Target: a volume per atom of 12.2 Å³ for PbO2 (rutile), within 0.1 Å³. Calculations with PET-OMAD-S in UPET search over share of Pb replaced by Sn. Available settings for runs: 0, 25, 75 and 100 %, and none in between.

A first calculation at 75 % yields 12.7 Å³. This is above the target. To find the direction, a second run follows at 100 %, giving 12.2 Å³. That meets the target of 12.2 Å³ within tolerance. The search stops here, after two runs.